**Looking for the right minimum direct gap among crystals that contain silicon**

Using MS2 in VASP, we look for a crystal with a minimum direct gap of 1.28 eV, within 0.10 eV, among 12 crystals that contain silicon. The candidates are calculated one by one.

Earlier calculations give the formation energy of each candidate, listed in the table below.

| candidate | structure | formation energy (eV/atom) |
|---|---|---|
| Si5GeSnC5 | R3 | 0.0864 |
| SiSn | zinc blende | 0.1896 |
| SiGe | zinc blende | 0.0473 |
| SiGeO4 | Cmmm | -2.2834 |
| SiGe | wurtzite | 0.0595 |
| MgSiO3 | Imm2 | -2.7573 |
| HfSi2GeO8 | I-4m2 | -2.6362 |
| HfTiSi2O8 | I-4m2 | -3.1485 |
| Si3N4 | Fd-3m | -1.0631 |
| Si3Ge5Sn2 | I-4m2 | 0.0910 |
| Hf2SiSnO8 | P2 | -2.9591 |
| SiGe | P3m1 | 0.0438 |

To choose the next candidate, we use a trend seen in earlier results for crystals that contain silicon: those with a higher formation energy mostly have a smaller minimum direct gap.

First we calculate Si3N4 and obtain 3.90 eV.

The result is above the target. We therefore pick a crystal with a higher formation energy, SiSn (0.1896 eV/atom), and get 1.32 eV.

This lies within the tolerance of the target, so we have found our crystal.